**Target lattice thermal conductivity at 300 K of ZnS (zinc blende): scan over strain along [110] under uniaxial stress**

This search looked for the strain along [110] under uniaxial stress at which ZnS (zinc blende) had a lattice thermal conductivity at 300 K of 38.3 W/(m K), within 0.3 W/(m K). All runs used PBEsol in VASP. The available settings were 0, +1, +2 and +3 %, and no runs were made at other values.

Starting at 0 %, the calculation returned 41.3 W/(m K). The first result, obtained at the end of the available range, was too high. Only one direction was left to search, and +1 % was tried next. It gave 40.5 W/(m K). A linear estimate from the last two runs put the target at about +3.8 %, so we ran at +3 %, the closest setting available. It gave 35.5 W/(m K). The last two runs, joined by a straight line, pointed to about +1.9 %. The next run was therefore made at +2 %, the nearest available setting, and gave 38.2 W/(m K). This was within the tolerance, and the search ended there.